Worked example: a target minimum direct gap among crystals of three elements

Task: search 12 crystals of three elements for a minimum direct gap of 3.4 eV within 0.1 eV, running LDA in FLEUR for one candidate at a time. All crystal structures had first been relaxed with PBEsol. For each candidate, the mean atomic mass is given:

```
candidate,mean atomic mass (u)
YAl3N4 (R-3m),28.23
BaLiAs (P-6m2),73.06
Al2SbAs (Pmn2_1),62.66
ScIn2N3 (P-3m1),52.77
SrPbO2 (P4/mmm),81.70
KBiS2 (R-3m),78.05
CdTiO3 (R-3),41.65
BaLiBi (P-6m2),117.75
GaBN2 (P3m1),27.14
Zn2TeS (P3m1),72.60
ScGaO3 (P6_3/mmc),32.54
ZrCoSb (half-Heusler),90.64
```

Use the trend found earlier for crystals of three elements: a higher mean atomic mass mostly means a smaller minimum direct gap. We start with CdTiO3: 3.1 eV. This is too low, so a crystal with a lower mean atomic mass comes next: YAl3N4, with a mean atomic mass of 28.23 u. It gives 1.4 eV. The value for YAl3N4 is further off than before, against the rule of thumb. Mean atomic mass is not all that matters, and the search continues. To bring the value up, we choose a lower mean atomic mass. GaBN2 has 27.14 u and gives 3.4 eV. This is the one looked for. It agrees with 3.4 eV within the tolerance.